# Screening crystals of space group P4mm that contain oxygen by density

We have 14 crystals of space group P4mm that contain oxygen. We want one whose density is 4.415 g/cm³, give or take 0.200 g/cm³. Candidates are calculated one by one with MACE-MPA-0+D3(BJ) in MACE 0.3.16.

For each candidate we already have the mean atomic mass:

<table>
<tr><th>candidate</th><th>mean atomic mass (u)</th></tr>
<tr><td>KNbO3</td><td>36</td></tr>
<tr><td>ZrHfPb2O6</td><td>78</td></tr>
<tr><td>MgSnO3</td><td>38</td></tr>
<tr><td>Zn3Sn5O8</td><td>57</td></tr>
<tr><td>MgPbO2</td><td>66</td></tr>
<tr><td>LiTaAlBiO6</td><td>52</td></tr>
<tr><td>Sb2IBrO2</td><td>80</td></tr>
<tr><td>BaTiO3</td><td>47</td></tr>
<tr><td>TiSnO3</td><td>43</td></tr>
<tr><td>CaZr3Pb2O9</td><td>58</td></tr>
<tr><td>NaZr2BiO6</td><td>51</td></tr>
<tr><td>SrCaTi2O6</td><td>32</td></tr>
<tr><td>CdSnO2</td><td>66</td></tr>
<tr><td>HfTiPb2O6</td><td>74</td></tr>
</table>

Earlier work on crystals of space group P4mm that contain oxygen helps here. In those crystals, the density mostly rises as the mean atomic mass rises. So we pick candidates accordingly.

The first candidate is Sb2IBrO2. Its density comes out at 6.210 g/cm³.

A lower mean atomic mass should bring the value down. So we try CaZr3Pb2O9, at 58 u. The result is 6.536 g/cm³.

CaZr3Pb2O9 does not follow the rule of thumb. Its result is further from the target. Other things besides the mean atomic mass matter, so we press on. A lower mean atomic mass should bring the value down. So we try KNbO3, at 36 u. The result is 4.485 g/cm³.

The search ends here. This crystal is the one.